Search for the pressure that gives LiNbSe2 (P6_3/mmc) the wanted shortest interatomic distance

The aim is to find the pressure at which LiNbSe2 (P6_3/mmc) has a shortest interatomic distance of 2.56 Å (within 0.02 Å), using r2SCAN calculations carried out with the unnamed code. Runs are restricted to -2, -1, 0, 3, 7, 15, 30, 50 and 100 GPa.

The search begins at 0 GPa, where the result is 2.62 Å. Given that pressure usually brings the atoms closer together, and that the value so far is too high, the next setting is 15 GPa. It gives 2.47 Å.

Joining the last two runs by a straight line gives an estimate of about 6.0 GPa, and the closest setting that can be used, 7 GPa, gives 2.56 Å. With this value inside the tolerance, the search is complete.